The volume per atom is to be calculated, candidate by candidate, for 13 crystals that contain sulfur until one matches 19.6 Å³ within 0.5 Å³. All runs use PET-OMat-S in UPET 0.3.1. For all candidates, the mean atomic mass is available beforehand:

| candidate | mean atomic mass (u) |
|---|---|
| Hg2SeS (R3m) | 128.1 |
| Ag3BiS3 (R3c) | 89.8 |
| Sc3BePS4 (P-43m) | 33.7 |
| Fe3CoSe2S2 (Pm) | 56.1 |
| Nb5Te2S2 (C2/m) | 87.1 |
| Ru2Sb2TeS (P2_1) | 100.9 |
| ZnCd3SeS3 (R3m) | 72.2 |
| Cr3S4 (C2/m) | 40.6 |
| Mg5PbS6 (P3m1) | 43.4 |
| In2SeS2 (C2) | 74.5 |
| MgCdSeS (P3m1) | 61.9 |
| YTlS2 (R-3m) | 89.4 |
| Ba2TeS (R-3m) | 108.6 |

Earlier results for crystals that contain sulfur show that a higher mean atomic mass mostly goes with a larger volume per atom, which guides the choice of candidates. The first candidate is Ag3BiS3, with a volume per atom of 23.7 Å³. To lower the result, the search moves to a lower mean atomic mass with In2SeS2 (74.5 u), which gives 24.2 Å³. Against expectation, the value for In2SeS2 moved away from the target, showing that mean atomic mass is not all that counts. To lower the result, the search moves to a lower mean atomic mass with MgCdSeS (61.9 u), which gives 26.5 Å³. Contrary to the expected trend, MgCdSeS moves the result away from the target. The mean atomic mass is clearly not the whole story. Since the value lies above the target, we choose Sc3BePS4, a crystal with a lower mean atomic mass (33.7 u). It returns 19.9 Å³. Sc3BePS4 meets the target with 19.9 Å³, after four runs.